For TaVCN (P3m1), the aim is a mean nearest-neighbour distance of 2.133 Å, within 0.001 Å, and the quantity to be varied is the biaxial strain in the (10-10) plane. The calculations were carried out at the PBEsol level in VASP. Calculations are, however, available only at 0, +1.5, +3 and +4.5 %, so the answer must be drawn from these settings alone.

Starting at 0 %, one obtains 2.130 Å. +1.5 % is the setting taken next. The reasoning is straightforward: the value is at present too low, and stretching a crystal usually moves its atoms apart. At +1.5 % the calculation gives 2.133 Å. As this is within the tolerance of the target, the search is complete, having required two runs in all.